At which number of layers does the energy above the bulk of MoSeS (P6_3mc) reach 0.616 J/m², within 0.005 J/m²? This is determined here through PBE+D3(BJ) calculations in GPAW 26.7.0. Calculations are available only at the following settings: 1, 2, 3 and 4 layers.

The search begins at 3 layers, which gives 0.641 J/m². Since the value is too high and the direction is not yet known, 1 layer is tried next. The result is 0.570 J/m².

With the target bracketed by 1 layer and 3 layers, a setting in between, 2 layers, is chosen. The result is 0.614 J/m². This lies within the tolerance, and the search ends here.

Table of all runs, listed in the order of execution:

```
layers,energy above the bulk (J/m²)
3,0.641
1,0.570
2,0.614
```